Which share of Ga replaced by Sc gives AlGa3O6 (R3) a mean nearest-neighbour distance of 1.9529 Å, to within 0.0030 Å? We find out by calculating with PBE in VASP 6.6.1. Here the calculations cover 0, 33.3, 66.7 and 100 % and no other settings.

Our first try is at 0 %, and it comes out at 1.9268 Å.
Starting at an end of the range, we get a value that is too low. That leaves one direction to search in. 33.3 % comes next and gives 1.9394 Å.
Fitting a straight line to the last two results, we land at roughly 69 %. The closest setting is 66.7 %, and there we get 1.9545 Å.
That is within the tolerance, so we stop here after three runs.

Here are all the runs we just went through, in the order we made them.

```
share replaced (%)  mean nearest-neighbour distance (Å)
0                                                1.9268
33.3                                             1.9394
66.7                                             1.9545
```